For Sr2RuSnO6 (I4/m), the strain along [100] under uniaxial stress giving a density of states near the Fermi level of 0.46 states/eV per atom within 0.01 states/eV per atom is searched for, using PBE as implemented in the unnamed code. The settings considered here are restricted to -3.6, -2.4, -1.2 and 0 %.

The first run, at 0 %, yields 0.39 states/eV per atom. The first calculation used the setting at one end of the range and gave a value below the target. The search was accordingly restricted to the remaining side, where -1.2 % yielded 0.42 states/eV per atom. From a straight line through the two most recent results, the target is expected at about -2.8 %. The run is made at -2.4 %, the nearest available setting, and gives 0.45 states/eV per atom. The result is therefore sufficiently close to the target of 0.46 states/eV per atom, and no further runs were needed.

All runs described above are listed in the table below in the order in which they were performed.

| strain (%) | DOS within 0.2 eV of the Fermi level (states/eV per atom) |
|---|---|
| 0 | 0.39 |
| -1.2 | 0.42 |
| -2.4 | 0.45 |